The aim is to find, among 12 crystals that contain hafnium, one with a mean nearest-neighbour distance of 2.291 Å, within 0.040 Å. Candidates are calculated one after the other with vdW-DF-cx in SIESTA.

For each candidate, the mean atomic mass is known in advance. The table lists it.

| candidate | structure | mean atomic mass (u) |
|---|---|---|
| ZrHfCN | P3m1 | 73.9 |
| HfTiN2 | C2/m | 63.6 |
| HfW3S8 | P-6m2 | 82.2 |
| BaSrHf2O6 | Amm2 | 67.8 |
| Hf2SnS6 | C2/m | 74.2 |
| HfRu | CsCl type | 139.8 |
| HfSi2O6 | C222 | 36.7 |
| HfNiSi | half-Heusler | 88.4 |
| HfO2 | I4_1/amd | 70.2 |
| HfSiTe | P4/nmm | 111.4 |
| HfSnO4 | R-3m | 60.2 |
| HfSiO4 | Pmma | 45.1 |

Among crystals that contain hafnium, a higher mean atomic mass has mostly gone with a larger mean nearest-neighbour distance in earlier results. The search uses this as a guide.

The calculation for HfNiSi comes first and yields 2.491 Å. The result exceeds the target. Next comes ZrHfCN, whose mean atomic mass is lower at 73.9 u. Result: 2.295 Å. The crystal meets the criterion, so no further candidate is needed. Total: two runs.